A screen of crystals that contain calcium by band gap

The question here is which of 11 crystals that contain calcium reaches a band gap of 6.3 eV, give or take 0.2 eV. We calculated the band gap one candidate at a time, using G0W0@r2SCAN in VASP 6.6.1. For the crystal structures we relied on a previous relaxation done with r2SCAN. We already have the mean atomic mass for all candidates. It is given in the following table.

\begin{tabular}{lr}
\hline
candidate & mean atomic mass (u) \\
\hline
SrCaSn2O6 (P4/mmm) & 46 \\
CaWS4 (I4\_1/a) & 59 \\
Ca3HfSnO7 (I4mm) & 44 \\
Ca2CdO3 (P-3m1) & 40 \\
Ca2ZnO3 (P-3m1) & 32 \\
SrCaZr2O6 (P4/mmm) & 41 \\
CaWSe4 (I4\_1/a) & 90 \\
CaMgC2O6 (R-3) & 18 \\
Ca3V2O8 (C2/m) & 27 \\
Ca2AlAgS4 (I-42m) & 43 \\
Ca3HfTiO7 (I4mm) & 38 \\
\hline
\end{tabular}

Among crystals that contain calcium, earlier results show that a smaller band gap is mostly found where the mean atomic mass is higher. This guided our choice.

1. We started with SrCaSn2O6, which gives 3.7 eV.
2. The result is too low. CaMgC2O6, with a mean atomic mass of 18 u, is a candidate with a lower mean atomic mass, and it gives 8.7 eV.
3. The linear estimate from the last two results is a mean atomic mass of about 31 u. We chose Ca2ZnO3, the nearest of those left at 32 u, and got 5.1 eV.
4. From a straight line through the last two results, the target lies at a mean atomic mass of about 27 u. The nearest candidate left is Ca3V2O8, with 27 u, giving 5.8 eV.

That is where we had to stop. Our results and the search rule point to a mean atomic mass somewhere between 18 u and 27 u, and none of the candidates left on the list sits in that range. Ca3V2O8 came closest, with 5.8 eV.